This section determines the biaxial strain in the (001) plane for which the density of GaInO3 (Cm) is 5.934 g/cm³ within 0.020 g/cm³. All runs use PET-OMat-S+D3(BJ) in UPET 0.3.1. Runs are available at 0, +1.2, +2.4 and +3.6 % and at no intermediate or further settings.

At 0 %, the first calculation gives 6.244 g/cm³. The result so far is too high. Since stretching a crystal usually lowers its density, the next run used +1.2 %, which gave 6.135 g/cm³. A linear estimate based on the last two runs gives +3.4 %. This is rounded to the nearest available setting, +3.6 %, which gives 5.936 g/cm³. The result is within the tolerance, which ends the search. In total, three runs were needed.